The aim is to find, among 15 gallium-doped crystals, a crystal with a maximum gap near the Fermi level of 4.46 eV, allowing 0.20 eV. Calculations with PBE in Quantum ESPRESSO are done for one candidate after another. Earlier calculations provide the change in volume per atom for all of the candidates, summarised in the table that follows.

<table>
<tr><th>candidate</th><th>crystal structure</th><th>defect</th><th>change in volume (%)</th></tr>
<tr><td>HfGeO4</td><td>Cmmm</td><td>Ga-doped, cell of 24 atoms</td><td>1.254</td></tr>
<tr><td>Si3Ge</td><td>R-3m</td><td>Ga-doped, cell of 32 atoms</td><td>0.099</td></tr>
<tr><td>SiC</td><td>R-3m</td><td>Ga-doped, cell of 28 atoms</td><td>0.961</td></tr>
<tr><td>SiGeO4</td><td>I-4</td><td>Ga-doped, cell of 30 atoms</td><td>2.344</td></tr>
<tr><td>ZrMnO3</td><td>R3c</td><td>Ga-doped, cell of 40 atoms</td><td>-0.440</td></tr>
<tr><td>HfTiGe2O8</td><td>I-4m2</td><td>Ga-doped, cell of 24 atoms</td><td>0.997</td></tr>
<tr><td>In2O3</td><td>R-3c</td><td>Ga-doped, cell of 30 atoms</td><td>-2.148</td></tr>
<tr><td>Pb3TeSe2</td><td>C2/m</td><td>Ga-doped, cell of 30 atoms</td><td>-0.771</td></tr>
<tr><td>CdPtF6</td><td>R-3</td><td>Ga-doped, cell of 32 atoms</td><td>-2.132</td></tr>
<tr><td>Si7Ge5</td><td>P3m1</td><td>Ga-doped, cell of 36 atoms</td><td>0.414</td></tr>
<tr><td>Zn2CdO3</td><td>P3m1</td><td>Ga-doped, cell of 24 atoms</td><td>-2.190</td></tr>
<tr><td>MgZnF4</td><td>Cmmm</td><td>Ga-doped, −2% biaxial strain in the (001) plane, cell of 24 atoms</td><td>1.460</td></tr>
<tr><td>Si2N2O</td><td>Cmc2_1</td><td>Ga-doped, cell of 30 atoms</td><td>2.500</td></tr>
<tr><td>CuAgHgI4</td><td>P222</td><td>Ga-doped, cell of 28 atoms</td><td>-0.014</td></tr>
<tr><td>ZnSiN2</td><td>R3m</td><td>Ga-doped, −1.6% biaxial strain in the (0001) plane, cell of 28 atoms</td><td>0.579</td></tr>
</table>

The choice of candidates is guided by earlier results for gallium-doped crystals, in which a larger change in volume per atom usually came with a larger maximum gap near the Fermi level.

The search starts with Ga-doped In2O3, whose maximum gap near the Fermi level is found to be 1.00 eV.

Being below the target, this result leads us to Ga-doped HfGeO4, which has a larger change in volume per atom of 1.254 %. The calculation returns 1.97 eV.

As the value is too low, the next candidate should have a larger change in volume per atom. For Ga-doped Si2N2O, with 2.500 %, the calculation gives 4.59 eV.

This crystal is therefore the one being looked for, and the search stops.